A target density of states near the Fermi level among films that contain vanadium

The goal is to find, among 9 films that contain vanadium, one with a density of states near the Fermi level of 1.181 states/eV per atom to within 0.020 states/eV per atom. We compute the density of states near the Fermi level candidate by candidate, using PBE in SIESTA. Earlier calculations have the mean nearest-neighbour distance for all the candidates, listed below.

| candidate | crystal structure | film | mean nearest-neighbour distance (Å) |
|---|---|---|---|
| VPt2(001) | Immm | 12.6 Å | 2.6996 |
| VNi4Si2Ge(100) | – | 9 Å, V at the surface | 2.3444 |
| TaVN2(100) | Imm2 | 4.3 Å | 2.0348 |
| VNi2(010) | Immm | 8.8 Å | 2.4878 |
| VNiF(11-20) | R3m | 5.2 Å | 2.0959 |
| V2ZnAl(110) | P4/mmm | 7.3 Å | 2.5636 |
| VO2(001) | P4_2/mnm | 7.1 Å | 1.8370 |
| VPt3(100) | I4/mmm | 3.8 Å | 2.5638 |
| Ti2V3Fe5(110) | – | 10 Å, Ti at the surface | 2.4138 |

We can lean on earlier results here. For films that contain vanadium, a larger mean nearest-neighbour distance mostly comes with a higher density of states near the Fermi level.

1. First up is VNi4Si2Ge(100), at 0.701 states/eV per atom.
2. Below the target. Next is VPt2(001), whose mean nearest-neighbour distance is larger at 2.6996 Å, giving 1.178 states/eV per atom.

This is the crystal that meets 1.181 states/eV per atom, and we stop.